I looked for a crystal among 10 crystals of space group P2/m whose transverse speed of sound is 2.337 km/s, allowing 0.090 km/s either way, using PBEsol in VASP 6.6.1 on one candidate at a time. The candidates and their mean atomic masses, which are already known:

| candidate | mean atomic mass (u) |
|---|---|
| Mg4ZnCdO6 | 30.92 |
| Y2ScGaN4 | 43.56 |
| PtSnTe4 | 137.36 |
| Y3Sc2InN6 | 46.29 |
| Y2ScInN4 | 49.20 |
| Y2ScAlN4 | 38.22 |
| Y2AlInN4 | 46.96 |
| GaInCu2O4 | 46.95 |
| TiTaMo2 | 105.18 |
| ScAlGa2N4 | 33.43 |

The choice is guided by earlier results for crystals of space group P2/m, where a higher mean atomic mass has mostly come with a lower transverse speed of sound. Starting with Mg4ZnCdO6, I obtain a transverse speed of sound of 4.109 km/s. That is too high, so I take a crystal with a higher mean atomic mass: Y2ScInN4, with 49.20 u. It gives 4.209 km/s. Against the rule of thumb, Y2ScInN4 takes the value further from the target. So the mean atomic mass is not the only factor, and the search continues. To bring the value down I go to a higher mean atomic mass: TiTaMo2 at 105.18 u gives 2.392 km/s. I stopped here, since this crystal fits the target of 2.337 km/s.